**Which uniaxial strain along x gives the wanted pressure for Sc (hcp)**

The question was which uniaxial strain along x brings the pressure of Sc (hcp) to -1.2 GPa, give or take 0.1 GPa. I answered it with PBE runs in the unnamed code. We can only run it at -3, -2.5, -2, -1.5, -1, +0.5, +1.5, +2 and +2.5 %.

First I tried +1.5 %. The result was -0.8 GPa.

The value so far is too high. We know that stretching a crystal lowers the pressure in it. So I tried +2.5 % next. It gives -1.3 GPa. This lies within the tolerance of the target. The search took two runs.